Finding the biaxial strain in the (0001) plane that gives KNbO3 (R3m) a chosen maximum zone-centre phonon frequency without LO shift

The biaxial strain in the (0001) plane is adjusted until the maximum zone-centre phonon frequency without LO shift of KNbO3 (R3m) lies within 2.00 cm⁻¹ of 576.20 cm⁻¹. Each run uses PBEsol as implemented in VASP 6.6.1. The search is restricted to -2.25, -1.5, -0.75 and 0 %, since runs are possible at these settings alone.

Starting at -2.25 %, the calculation returns 597.61 cm⁻¹. The first run was made at an extreme setting. Its result was too high. This left only the settings on one side as candidates. The next choice was -0.75 %, which gave 575.69 cm⁻¹. The result meets the target of 576.20 cm⁻¹ within the tolerance. No further run is needed, and the search ends after two runs. The setting for exactly 576.20 cm⁻¹, interpolated between the runs, is about -0.785 %.